Using PBE+D3(BJ) in GPAW, I look for the strain along [1-100] under uniaxial stress at which GaIn3Te2Se2 (P3m1) reaches a density of 5.520 g/cm³, within 0.006 g/cm³. I can run calculations only at the following settings: -2, -1, 0, +1 and +2 %.

Starting at 0 %, I get 5.578 g/cm³.

Result so far: too high. It is known that stretching a crystal usually lowers its density, which points to +1 %. That run gives 5.550 g/cm³.

A straight line through the last two runs reaches the target at about +2.1 %. The nearest available setting is +2 %, which gives 5.522 g/cm³.

This meets the target within the tolerance, which ends the search after three runs.